We want the strain along [110] under uniaxial stress that brings the minimum direct gap of CdTe (zinc blende) to 1.523 eV, to within 0.006 eV. Calculations with HSE06 in VASP are used to find it. We did not relax the structures with the same method: that step was done with PBEsol. Runs are limited to 0, +0.8, +1.6 and +2.4 %, and no other setting can be chosen.

At 0 %, the first calculation gives 1.569 eV. The first run used the setting at one end of the available range, and its result was too high. That leaves only the settings on one side, so the workflow moves on to +0.8 %, which gives 1.539 eV. Drawing a straight line through the last two results, we expect the target near +1.23 %. We run the closest available setting, +1.6 %, and get 1.510 eV. Since +0.8 % and +1.6 % are neighbours and their results enclose 1.523 eV without either being within the tolerance, no available setting satisfies the criterion. The closest result, 1.510 eV, comes from +1.6 %. A straight line drawn between the two results meets the target at about +1.24 %.